To find which of 9 films that contain magnesium has an ionisation energy of 5.728 eV within 0.100 eV, candidates are calculated one at a time with PBE in VASP.

The following values of band gap come from earlier calculations on the candidates.

| candidate | crystal structure | film | band gap (eV) |
|---|---|---|---|
| MgAl2C2(10-11) | P-3m1 | 5.2 Å | 1.28 |
| MgS(10-10) | P6_3mc | 7.0 Å | 2.79 |
| MgH2(001) | rutile | 6.0 Å | 3.57 |
| MgZnF4(100) | Cmmm | 6.7 Å | 4.34 |
| BaMg2Sb2(10-11) | P-3m1 | 7.4 Å | 0.92 |
| Mg5Zn2O7(110) | – | 10 Å, Zn at the surface | 1.14 |
| Mg2Zn2HgTe5(11-20) | R3m | 9.1 Å | 1.50 |
| Mg2Si(110) | antifluorite | 4.5 Å | 0.56 |
| MgSiN2(010) | Pna2_1 | 16.2 Å | 3.00 |

For films that contain magnesium, earlier results suggest that the ionisation energy is mostly higher where the band gap is larger. The choice of candidates follows this trend. First, MgSiN2(010) is calculated. Its ionisation energy is 5.481 eV. That is too low, so a crystal with a larger band gap comes next: MgH2(001), whose band gap is 3.57 eV. It gives 5.660 eV. With this result the target is met, and the search among the crystals is complete.